**Screening crystals that contain cadmium for a target formation energy**

The search covers 17 crystals that contain cadmium and stops at one whose formation energy is -2.8579 eV/atom, within 0.0900 eV/atom. Calculations use optB88-vdW in SIESTA, one candidate per run.

Earlier calculations give the mean nearest-neighbour distance of each candidate, listed below.

| candidate | mean nearest-neighbour distance (Å) |
|---|---|
| Cd2SeS (R-3m) | 2.7816 |
| Zn2Cd3HgSe6 (P3m1) | 2.5929 |
| CdS (WC type) | 2.7864 |
| CdTiO3 (R-3) | 1.9640 |
| MgZn2CdO4 (Pm) | 2.0055 |
| CdAg2 (Immm) | 2.9634 |
| CdS (wurtzite) | 2.5656 |
| Zn2CdHgS4 (P3m1) | 2.4396 |
| CdTe (wurtzite) | 2.8706 |
| Mg2Cd3O5 (Imm2) | 2.0786 |
| CdSnO3 (C2/m) | 2.0963 |
| La2CdP2Te (P-6m2) | 2.7429 |
| CdPSe3 (R-3) | 2.3679 |
| La2Cd3Pt3 (Amm2) | 2.9183 |
| Be2CdHgS4 (P3m1) | 2.2635 |
| La2TlCdAg4 (P4/mmm) | 3.1137 |
| Ta2CdO6 (C2/m) | 1.9236 |

Among crystals that contain cadmium, a larger mean nearest-neighbour distance mostly goes with a higher formation energy, according to earlier results. This guides the choice of candidates. The first candidate is CdSnO3, with a formation energy of -1.5202 eV/atom. The result is too high, so the next candidate has a smaller mean nearest-neighbour distance: Ta2CdO6, with 1.9236 Å. It gives -2.9040 eV/atom. The result is close enough to the target, and the search stops at this crystal.